Which of 10 crystals that contain titanium has a Young's modulus of 162.15 GPa, within 7.00 GPa? The Young's modulus is calculated for one candidate at a time, with PET-OMAD-S in UPET.

We start from known values of the mean nearest-neighbour distance. Earlier calculations give them for all candidates, as listed below.

| candidate | structure | mean nearest-neighbour distance (Å) |
|---|---|---|
| TiNbGe4 | Amm2 | 2.6128 |
| Ti2WCN2 | P3m1 | 2.1095 |
| TiNi | CsCl type | 2.5721 |
| Ba2TiSnO6 | Amm2 | 2.1204 |
| HfTiN2 | R3m | 2.0129 |
| TiPtSi | half-Heusler | 2.5292 |
| TiNbCu6 | Pmm2 | 2.5242 |
| TiRuW2O8 | Pm | 1.9294 |
| Zr2TiNbSi4 | Pm | 2.5321 |
| Zr2Ti2NbN5 | Immm | 2.1690 |

Among crystals that contain titanium, a larger mean nearest-neighbour distance mostly goes with a lower Young's modulus. This follows from earlier results and guides the search.

The search begins with Ti2WCN2. Its Young's modulus is 366.81 GPa. The result is above the target. The next choice is TiNbGe4, with a larger mean nearest-neighbour distance of 2.6128 Å. It gives 163.64 GPa. The value fits the target within the tolerance. The search ends after two runs.